Among 10 crystals of space group R-3m, I looked for a maximum zone-centre phonon frequency without LO shift of 675.1 cm⁻¹ to within 20.0 cm⁻¹, calculating one candidate at a time with PBEsol in the unnamed code.

Here is the bulk modulus of each candidate, as found in earlier calculations.

```
candidate,bulk modulus (GPa)
Al4CuPt,118.53
Y3Sc4N7,190.71
Pt4GeTe5,110.68
Hf2CO,224.60
Zr5Al2C3,143.47
HfNiSi4,143.10
Mg3ZnSi2O8,186.59
Cs2Pb2O3,21.94
ScAlN2,231.67
ThB2C,191.64
```

To pick the next candidate, I leaned on a pattern seen in earlier results for crystals of space group R-3m: where the bulk modulus is higher, the maximum zone-centre phonon frequency without LO shift is mostly higher as well.

The first candidate is Pt4GeTe5, and its maximum zone-centre phonon frequency without LO shift comes out as 147.0 cm⁻¹. The value is too low, so the next candidate has a higher bulk modulus: Hf2CO, at 224.60 GPa, giving 674.8 cm⁻¹. This is the crystal I was looking for, and the search ends after two runs.